A crystal with a bulk modulus of 193 GPa, within a tolerance of 6 GPa, is sought among 12 crystals that contain sodium. Calculations are performed one crystal at a time, with PBE in Quantum ESPRESSO.

The table below lists the formation energy of the candidates, as determined in earlier calculations.

<table>
<tr><th>candidate</th><th>formation energy (eV/atom)</th></tr>
<tr><td>Na2InAgP2 (P-4m2)</td><td>-0.25</td></tr>
<tr><td>NaNbO2 (P6_3/mmc)</td><td>-2.23</td></tr>
<tr><td>Na2TaNbO6 (Fm-3m)</td><td>-2.56</td></tr>
<tr><td>NaLaBiI (P4/mmm)</td><td>-1.08</td></tr>
<tr><td>NaLi2C3N3O3 (Cm)</td><td>-1.01</td></tr>
<tr><td>NaLiSc2F8 (P2/m)</td><td>-3.50</td></tr>
<tr><td>Na2NiF6 (Fm-3m)</td><td>-2.10</td></tr>
<tr><td>NaNbO3 (R3c)</td><td>-2.50</td></tr>
<tr><td>Na4H3Cl (Pm-3m)</td><td>-0.54</td></tr>
<tr><td>NaCl (rock salt)</td><td>-1.85</td></tr>
<tr><td>Na4HI3 (Pm-3m)</td><td>-0.97</td></tr>
<tr><td>NaLiTa2O4 (P-3m1)</td><td>-2.27</td></tr>
</table>

The choice of candidates is guided by earlier results for crystals that contain sodium, in which a higher formation energy mostly goes with a lower bulk modulus.

1. Starting with Na4H3Cl, a value of 23 GPa was obtained.
2. As the last result is too low, Na2TaNbO6, with a lower formation energy (-2.56 eV/atom), was calculated next and gave 189 GPa.

The target of 193 GPa is thereby met within the tolerance, and this crystal is identified as the one sought.